The aim here is to find the share of Na replaced by K at which the density of NaBr (rock salt) equals 2.876 g/cm³ to within 0.020 g/cm³. The calculations use PET-OMAD-S as implemented in UPET 0.3.1. Calculations are available only at 0, 25, 50, 75 and 100 %.

Beginning at 0 %, the calculation returns 3.272 g/cm³.

A value that is too high at the extreme setting of the range leaves only one direction open. The search continued with 25 % and obtained 3.082 g/cm³.

A straight line through the last two runs reaches the target at about 52 %. The nearest available setting is 50 %, which gives 2.959 g/cm³.

From a linear estimate through the last two points, the target lies at about 67 %. The next run therefore uses 75 % and gives 2.872 g/cm³.

This satisfies the tolerance around the target 2.876 g/cm³, and the search concludes after four runs.